# Biaxial strain in the (0001) plane required for a target volume per atom in Cd2SeS (R3m)

This section finds, by PBEsol calculations in VASP 6.6.1, the biaxial strain in the (0001) plane at which the volume per atom of Cd2SeS (R3m) comes within 0.04 Å³ of 25.91 Å³. Calculations are available only at -3, -2, -1 and 0 %.

The first run, at -3 %, gives 25.60 Å³.

The result is too low. The next setting, -1 %, was taken on the side indicated by the fact that stretching a crystal usually gives it more volume. It gave 26.18 Å³.

A straight line through the last two results puts the target near -1.9 %. At -2 %, the nearest setting available, the value is 25.89 Å³.

This satisfies the tolerance for the target value 25.91 Å³, and the search ends after three runs.